Which of 12 crystals of space group Imm2 reaches a band gap of 2.52 eV, within 0.10 eV? To answer this, the band gap is calculated with PBE in SIESTA, one candidate after another. The crystal structures used in these calculations had previously been relaxed with r2SCAN.

The search can draw on the mean atomic mass, known for every candidate and set out in the table below.

<table>
<tr><th>candidate</th><th>mean atomic mass (u)</th></tr>
<tr><td>Ti2Ta2NbC5</td><td>61.1</td></tr>
<tr><td>YSc2In2N5</td><td>47.8</td></tr>
<tr><td>SiSn</td><td>73.4</td></tr>
<tr><td>Zr2Pb4Sb2O13</td><td>69.7</td></tr>
<tr><td>Si2GeSnO8</td><td>31.3</td></tr>
<tr><td>Hf2Ti3C2N3</td><td>56.7</td></tr>
<tr><td>Zr2TaNb2N5</td><td>61.9</td></tr>
<tr><td>La2Sc2Ga2InN7</td><td>51.4</td></tr>
<tr><td>Sc2Al2Ga2InN7</td><td>35.4</td></tr>
<tr><td>Hf2Al3C2N3</td><td>50.4</td></tr>
<tr><td>LaScAl2O6</td><td>33.4</td></tr>
<tr><td>Si2SnCO8</td><td>26.2</td></tr>
</table>

Among crystals of space group Imm2, a higher mean atomic mass has mostly gone together with a smaller band gap in earlier results, which provides a guide for the search.

1. The search begins with Zr2Pb4Sb2O13, whose band gap comes out as 1.53 eV.
2. Since this is too low, a crystal with a lower mean atomic mass is taken next: Ti2Ta2NbC5, with a mean atomic mass of 61.1 u, which gives 0.00 eV.
3. With Ti2Ta2NbC5, the result moves away from the target rather than towards it, indicating that the mean atomic mass is not the whole story. The search continues with the remaining candidates. Because the value is below the target, Si2GeSnO8 is tried next, since its mean atomic mass of 31.3 u is lower. It returns 2.58 eV.

It follows that this is the crystal being looked for, found after three runs.